Poisson's ratio of TiRe (CsCl type) as a function of share of Re replaced by Fe

Target for TiRe (CsCl type): Poisson's ratio of 0.353, tolerance 0.003. The setting varied is share of Re replaced by Fe. Calculations use PET-OMAD-S in UPET 0.3.1. The available settings are 0, 25, 50, 75 and 100 %, and no others can be run.

First run at 50 % gives 0.326. Result too low, direction unknown. At 75 %: 0.306.

Straight-line estimate: 16 %. Next run at 25 %, the nearest available, returns 0.340. The last two runs put the target at about 6 % on a straight line. The closest setting, 0 %, gives 0.352. This result is close enough to 0.353, and the search ends.